Screening crystals of space group Cmm2 by formation energy

The question is which of 11 crystals of space group Cmm2 reaches a formation energy of −1.87 eV/atom, to within 0.10 eV/atom. Each candidate is calculated separately with PBE, using CP2K 2026.2.

The table below lists the mean nearest-neighbour distance for each candidate. These values come from earlier calculations.

<table>
<tr><th>candidate</th><th>mean nearest-neighbour distance (Å)</th></tr>
<tr><td>Al5Cu4Rh3</td><td>2.4477</td></tr>
<tr><td>Zr2SiGeO8</td><td>1.8931</td></tr>
<tr><td>Si5GeSn2</td><td>2.4681</td></tr>
<tr><td>Zr3Ge2PbC2</td><td>2.2979</td></tr>
<tr><td>Si5Sn2C</td><td>2.2344</td></tr>
<tr><td>Si5Sn2Pb</td><td>2.5096</td></tr>
<tr><td>Cu3AsSe2S2</td><td>2.3787</td></tr>
<tr><td>SiGePb2O8</td><td>1.9219</td></tr>
<tr><td>Al2In2Sb3As</td><td>2.6569</td></tr>
<tr><td>ZrCo5RuGe6</td><td>2.4689</td></tr>
<tr><td>TaNbMo2O8</td><td>2.0006</td></tr>
</table>

For crystals of space group Cmm2, earlier results give a useful rule: when the mean nearest-neighbour distance is larger, the formation energy is mostly higher too. The choice below follows this rule.

Candidate 1 is Si5Sn2C, with a calculated formation energy of 0.38 eV/atom. Too high. Following the rule of thumb, we pick SiGePb2O8, with a smaller mean nearest-neighbour distance of 1.9219 Å. The result is −1.28 eV/atom. This is too high, so the next candidate should have a smaller mean nearest-neighbour distance. We take Zr2SiGeO8, whose mean nearest-neighbour distance is 1.8931 Å. It gives −2.58 eV/atom. No crystal was found. To see why the search stops, compare two facts. First, the results so far and the search rule require a mean nearest-neighbour distance between 1.8931 Å and 1.9219 Å. Second, none of the candidates not yet tried lies in that range. The result nearest to the range was −1.28 eV/atom, for SiGePb2O8.